### LaLuAl2O6 (I-42m): search over strain along [001] under uniaxial stress for a target mean nearest-neighbour distance

The question was at which strain along [001] under uniaxial stress the mean nearest-neighbour distance of LaLuAl2O6 (I-42m) came to 2.005 Å, within 0.001 Å. This was answered by PET-OMAD-S calculations in UPET. The runs were limited to 0, +1.2, +2.4 and +3.6 %. No other settings were possible.

First run at 0 %: 1.998 Å.

Since the value was too low and stretching a crystal usually moves its atoms apart, the setting was moved to +1.2 %. That run gave 2.005 Å. This result was close enough to the target of 2.005 Å, within the tolerance, and the search was finished.